The study searches 12 crystals of space group Pmm2 for one with a minimum optical phonon frequency of 195.5 cm⁻¹, within 6.0 cm⁻¹. We compute the minimum optical phonon frequency for one candidate after another, using PET-OMAD-S in UPET 0.3.1. From earlier calculations, the bulk modulus of each candidate is known:

```
candidate    bulk modulus (GPa)
ZrNbSiGe                    131
Ge5Sn7                       47
GaInSbN                      68
GeSn6C5                     108
GaInAsP                      64
AlGa3Sb2As2                  55
CdAg5Pb2                     66
Ti3NbSi8                    138
VWN2                        337
ZrNbN2                      262
CdAg5Ge2                     96
HfNb2MoAs4                  153
```

Among crystals of space group Pmm2, a higher bulk modulus mostly goes with a higher minimum optical phonon frequency, according to earlier results. The search uses this to pick the next candidate. CdAg5Pb2 comes first and gives 36.3 cm⁻¹. Since the value lies below the target, we choose a higher bulk modulus and calculate VWN2 (337 GPa), which gives 200.3 cm⁻¹. That matches the target of 195.5 cm⁻¹, and the search stops after two runs.